Screening crystals that contain bismuth for a target minimum direct gap

Calculations with LDA in Quantum ESPRESSO, one candidate at a time, look for a minimum direct gap of 1.598 eV within 0.050 eV among 9 crystals that contain bismuth. Crystal structures relaxed with PBE before these calculations. The candidates with their known mean atomic mass:

| candidate | structure | mean atomic mass (u) |
|---|---|---|
| TlBiSeS | C2/m | 131.1 |
| TlBiSeO | C2/m | 127.1 |
| TaBiSe4 | I4_1/a | 117.6 |
| Al3BiO6 | Cm | 38.6 |
| KSn2BiO6 | Amm2 | 58.1 |
| YBi2ClO4 | P4/mmm | 75.8 |
| ScAlBi2O6 | P4/mmm | 58.6 |
| Bi2SeO2 | I4/mmm | 105.8 |
| TlBiTeSe | C2/m | 155.0 |

Among crystals that contain bismuth, those with a higher mean atomic mass have mostly had a smaller minimum direct gap in earlier results, which guides the search.

The first candidate, TlBiSeS, gives 0.314 eV. Since the target is undershot, the next candidate is KSn2BiO6, whose mean atomic mass is lower at 58.1 u, and it returns 1.581 eV. Match found after two runs: this crystal meets 1.598 eV within tolerance.